The task is to find which of 15 crystals that contain gallium has an effective electron mass of 1.0 mₑ, within 0.1 mₑ. For this, the effective electron mass of one candidate after another is calculated with PBE, using VASP.

From earlier calculations, the band gap is already available for every candidate. These values are shown below.

```
candidate     structure  band gap (eV)
Be2GaN2Cl         P-6m2           0.84
LuYGa2O6          I-42m           3.73
Al3GaB2As4P2         Cm           0.33
Ga8SbAsP6            Cm           0.36
CrGaO3              R3c           1.53
Ga3AlN4              Pm           2.22
AlGaCu2Te4          I-4           0.52
Ga6PN5             P31m           1.17
K2NaGaP2           Ibam           1.31
Al5GaAsP5          Pmm2           1.45
Ga3AlN4            R-3m           1.11
LuAlGaInO6           Cm           2.24
Al2GaIn2As5          Cm           0.37
AlGaCu2O4         P-3m1           1.20
LaYGa2O6          P-3m1           2.51
```

Among crystals that contain gallium, a larger band gap has mostly been found together with a larger effective electron mass in earlier results. The search is guided by this rule.

To begin with, the effective electron mass of AlGaCu2O4 is calculated. It is 0.5 mₑ. This result is too low, so a crystal with a larger band gap is chosen next: LuAlGaInO6, whose band gap is 2.24 eV. It gives 0.3 mₑ. With LuAlGaInO6, the search has moved away from the target, contrary to the rule of thumb. Band gap is thus only a rough guide, and further candidates are tried. A larger band gap should bring the value up, so LuYGa2O6 is chosen, with 3.73 eV. Its result is 1.0 mₑ. With this crystal the target is reached, so no further candidates need to be calculated.